The aim was to find the biaxial strain in the (10-10) plane for which the volume per atom of Ti2AlN (P6_3/mmc) equals 12.723 Å³ within 0.020 Å³. All runs used PBEsol in the unnamed code. Calculations are available only at the following settings: -1, -0.5, 0, +0.5 and +1 %.

We began at 0 %, which yields 12.872 Å³.
Because stretching a crystal usually gives it more volume, a value that is too high indicates on which side the target lies. The next run was therefore made at -1 % and yielded 12.683 Å³.
Since the target falls between the values obtained at -1 % and 0 %, we chose -0.5 %, which lies between them. This yields 12.777 Å³.
Between the neighbouring settings -1 % and -0.5 %, the computed values enclose the target of 12.723 Å³, yet both lie outside the tolerance. The best available result is therefore that of -1 %, 12.683 Å³. On linear interpolation, the target would be reached at approximately -0.79 %.

The calculations described above are listed in the following table in the order in which they were performed.

| strain (%) | volume per atom (Å³) |
|---|---|
| 0 | 12.872 |
| -1 | 12.683 |
| -0.5 | 12.777 |